Among 9 crystals that contain barium, one with an elastic constant C11 of 301.26 GPa within 7.00 GPa is sought. SevenNet-l3i5 calculations in SevenNet treat one candidate at a time. The table lists the formation energy of every candidate, taken from earlier calculations.

```
candidate,structure,formation energy (eV/atom)
BaSr5GaBiO2,P4/mmm,-1.4187
Ba2CuS3,P-6,-1.1789
BaSrAs,I4/mmm,-0.8263
BaSrZr2O6,Fm-3m,-3.2083
Ba2ZrVS6,P-3m1,-1.5736
Ba6Na2BiSbO12,R-3,-2.1803
Ba2CuO2F,R-3m,-2.3913
Ba3TaPb2O9,P4/mmm,-2.1728
BaMnCoAs2,I-4m2,-0.6229
```

Within crystals that contain barium, earlier data link a higher formation energy with a lower elastic constant C11 in most cases. This guides the choice, and the rule is not applied beyond crystals that contain barium.

1. A first calculation for BaMnCoAs2 yields 96.21 GPa.
2. Too low: the search moves to a lower formation energy, choosing Ba2CuO2F (-2.3913 eV/atom). The result is 63.81 GPa.
3. The result for Ba2CuO2F moved away from the target, against the rule of thumb, so the formation energy is not all that counts. The search continues. The next candidate, BaSrZr2O6, has a lower formation energy of -3.2083 eV/atom and gives 302.19 GPa.

The search stops here, since this crystal meets the target. Total: three runs.